# Selecting a crystal by minimum direct gap among crystals that contain tungsten

LDA calculations in VASP are run one candidate at a time to find which of 11 crystals that contain tungsten has a minimum direct gap of 1.00 eV, within 0.02 eV. PBE+D3(BJ) was used beforehand to relax the crystal structures.

The mean atomic mass of each candidate is already known and is listed below.

| candidate | mean atomic mass (u) |
|---|---|
| W2MoSe2S4 (Cm) | 83 |
| WMoTe4 (Cm) | 132 |
| W3MoS8 (Pmm2) | 75 |
| WTeSe (Pnma) | 130 |
| WMoSe4 (Pmmn) | 99 |
| WTeSe (C2/m) | 130 |
| Cu2WS4 (P-42m) | 63 |
| W4Se3S5 (Cm) | 94 |
| WSeS (C2/m) | 98 |
| WMoTe2S2 (Cm) | 100 |
| W2Se3S (P-3m1) | 106 |

Among crystals that contain tungsten, a higher mean atomic mass has mostly gone with a smaller minimum direct gap in earlier results. The search uses this as a guide. The search begins with WSeS, which gives 1.36 eV. Since the result is too high, WTeSe (Pnma) is chosen for its higher mean atomic mass (130 u). It gives 0.88 eV. Too low. Next comes W2Se3S, whose mean atomic mass is lower at 106 u, and it gives 0.99 eV. That value lies within the tolerance, and the search among crystals ends here after three runs.